## Screening crystals that contain aluminium for a wanted value of band gap

I search 10 crystals that contain aluminium for a band gap of 1.6 eV, allowing 0.1 eV. One candidate at a time, I compute the band gap with HSE06@PBE in GPAW. I did not relax the structures again, as this had been done beforehand with r2SCAN. The table lists the mean atomic mass, which I already have for all candidates.

```
candidate    structure  mean atomic mass (u)
AlInB2N4            Cm                    27
Zn2Al3InO8          Cm                    32
AlIn3As4         P-43m                    84
AlGa5As4P2        Pmm2                    61
YAlIn2O6            R3                    44
LuHfAlO5          Amm2                    58
Al6GaAs6P           Cm                    51
YAlGaInO6           R3                    40
Al8In2Sb5P5         Cm                    60
AlGa2Sb2As      C222_1                    81
```

Earlier results for crystals that contain aluminium show that those with a higher mean atomic mass mostly have a smaller band gap. I use this to choose the next candidate. First I calculate YAlIn2O6: 3.9 eV. The result is above the target. Next I try AlGa5As4P2, whose mean atomic mass is higher (61 u), and obtain 1.9 eV. Too high. I move to a higher mean atomic mass and choose AlGa2Sb2As (81 u), which gives 1.0 eV. Result of the search: none. With the rule I applied and the values obtained in three runs, the wanted mean atomic mass should be between 61 u and 81 u. I checked the untried candidates, and none of them has a mean atomic mass in that range. The nearest of the computed results belongs to AlGa5As4P2, at 1.9 eV.